Calculations with WC in Quantum ESPRESSO 7.5 are made, candidate by candidate, to find which of 11 crystals that contain aluminium reaches a band gap of 1.70 eV within 0.20 eV. Before these calculations, the structures were relaxed with r2SCAN.

Each candidate is listed below with its known mean atomic mass.

\begin{tabular}{lrr}
\hline
candidate & structure & mean atomic mass (u) \\
\hline
SrAlGeH & P3m1 & 47.06 \\
BaHfAl2O6 & P4/mmm & 46.58 \\
AlAgS2 & I-42d & 49.74 \\
Al3Ni2Cu3 & C2/m & 48.62 \\
Sc3AlCd2O8 & R-3m & 36.76 \\
AlN & wurtzite & 20.49 \\
TaNb2Al7Co2 & Cm & 56.13 \\
Sc3Al3Ga2N8 & Cmm2 & 29.21 \\
Al3GaAs3P & R3m & 50.80 \\
AlInO3 & R3c & 37.96 \\
CsAlC2O6 & R-3 & 27.99 \\
\hline
\end{tabular}

A trend is known from earlier results for crystals that contain aluminium: a higher mean atomic mass mostly goes with a smaller band gap. It is applied here to guide the choice.

A value of 2.52 eV is calculated for the first candidate, Sc3Al3Ga2N8. With the result too high, Sc3AlCd2O8 is calculated next, as its mean atomic mass of 36.76 u is higher. The value obtained is 2.40 eV. As the last value lies above the target, AlInO3, with a higher mean atomic mass of 37.96 u, follows. It yields 2.38 eV. A higher mean atomic mass is sought because the last value is too high. The candidate BaHfAl2O6 (46.58 u) is taken and gives 2.06 eV. A higher mean atomic mass is sought because the last value is too high. The candidate AlAgS2 (49.74 u) is taken and gives 1.84 eV. This is the crystal that was looked for. The search is concluded after five runs.